Among 11 fluorine-doped crystals, which has a change in volume per atom of 4.06 %? We accept a deviation of 0.20 %. The change in volume per atom comes from PBEsol calculations in GPAW 26.7.0, one candidate at a time.

The table below shows the distance to the site's neighbours of each candidate, as found in earlier calculations.

```
candidate  crystal structure                                                              defect  mean distance to neighbours (Å)
ZrO2                P4_2/nmc                                           F-doped, cell of 24 atoms                             2.16
MgZn4O5                   Cm                                           F-doped, cell of 30 atoms                             2.17
PbTiO3                  P4mm                                           F-doped, cell of 30 atoms                             2.10
Rb4HCl3               P4/mmm                                           F-doped, cell of 32 atoms                             3.01
GeO2                  rutile                                           F-doped, cell of 24 atoms                             2.08
Pt2GeCO2                  Pc                                           F-doped, cell of 24 atoms                             1.89
TiGe3O8                 Cmmm                                           F-doped, cell of 24 atoms                             2.09
CdO                rock salt                                           F-doped, cell of 32 atoms                             2.43
SiGeO4                  Cmmm                                           F-doped, cell of 24 atoms                             2.05
ZnO                   I4/mmm  F-doped, −0.8% biaxial strain in the (001) plane, cell of 32 atoms                             2.24
HfSnO4                  Cmmm                                           F-doped, cell of 24 atoms                             2.25
```

Among fluorine-doped crystals, those with a larger distance to the site's neighbours mostly have a smaller change in volume per atom, according to earlier results. The search follows this.

The first candidate is F-doped TiGe3O8. Its change in volume per atom comes out as 1.47 %.

That is too low. So we take a crystal with a smaller distance to the site's neighbours: F-doped Pt2GeCO2, at 1.89 Å. It gives 6.27 %.

A straight line through the last two results puts the target at a distance to the site's neighbours of about 1.98 Å. The closest remaining candidate is F-doped SiGeO4, at 2.05 Å. It gives 4.10 %.

This crystal fits. No further candidate is needed.